## The minimum direct gap of crystals that contain silicon and the search for a given value

The question was which of 16 crystals that contain silicon has a minimum direct gap of 1.00 eV, within 0.20 eV. The minimum direct gap had to be calculated with mBJ in VASP 6.6.1 for one candidate at a time. The calculations used crystal structures that had previously been relaxed with PBEsol.

Each candidate's mean atomic mass, known in advance, is given below:

| candidate | structure | mean atomic mass (u) |
|---|---|---|
| ZrSiO4 | P2_1/c | 31 |
| Si4SnC5 | Imm2 | 29 |
| Si3Ge2SnN8 | C2 | 33 |
| HfSi3O8 | C222 | 33 |
| SiSn3O8 | P2 | 43 |
| Zn2SiGeN4 | Pc | 36 |
| K2Si2O5 | I4_1/a | 24 |
| Y2SiGeO7 | Cm | 36 |
| SiP2O7 | P6_3/m | 20 |
| Y2HfSiO7 | Cm | 45 |
| K2SiF6 | Fm-3m | 24 |
| Cd2SiSnO6 | R3 | 47 |
| YNbSi2O8 | I-4 | 30 |
| SiGeSn2O8 | Pmmm | 39 |
| ScGaSi2O7 | C2 | 26 |
| ZnCu2SiTe4 | I-4 | 91 |

The search was guided by a trend seen in earlier results for crystals that contain silicon, namely that a higher mean atomic mass mostly comes with a smaller minimum direct gap.

1. Starting with YNbSi2O8, I obtained a minimum direct gap of 3.51 eV.
2. This value is too high. A higher mean atomic mass was called for, so I chose Y2HfSiO7, at 45 u, which gave 6.92 eV.
3. The value for Y2HfSiO7 departed from the target rather than approaching it. The mean atomic mass therefore cannot be all that matters, but the search continued. As the value was too high, I moved to ZnCu2SiTe4, whose mean atomic mass of 91 u is higher. It gave 1.10 eV.

The search can stop here, as this crystal matches the target value, 1.00 eV.